**The film height of ZrTe2 (single layer) as a function of biaxial strain in its plane**

Goal: a film height of 3.514 Å for ZrTe2 (single layer), within 0.010 Å, by choice of biaxial strain in its plane. The runs are done with PBE in GPAW. The calculations can be set up for the following settings and no others: 0, +1.5, +3 and +6 %.

At 0 %, the first calculation yields 3.598 Å. The first result, taken at an end of the range, was too high. This leaves only one direction open. Running with +1.5 % gives 3.537 Å. The last step went the right way but not far enough. The next run, at +6 %, gives 3.365 Å. The target is bracketed by +1.5 % and +6 %. A run at +3 % gives 3.483 Å. The target of 3.514 Å falls between the results for +1.5 % and +3 %. These are neighbouring settings, and no setting between them is available. Neither result is close enough. The nearest is +1.5 %, with 3.537 Å, and a straight line between the two results reaches the target at roughly +2.1 %.